At which pressure does the lattice parameter c of CaZn2Sb2 (P-3m1) equal 7.30 Å, within 0.01 Å? Calculations with PET-OMAD-S in UPET 0.3.1 settle it. The search is limited to 0, 0.5, 1, 1.5 and 2 GPa. Runs cannot be made at any other setting.

First run: at 0 GPa, the value is 7.34 Å.

So far the result is too high. Since pressure usually shortens the lattice parameters, the search moves to 1 GPa. That run gives 7.27 Å.

The last two runs suggest, on a straight line, a setting of about 0.57 GPa. The nearest available one is 0.5 GPa. At 0.5 GPa, the value is 7.30 Å.

The result meets the target of 7.30 Å within the tolerance. The search stops after three runs.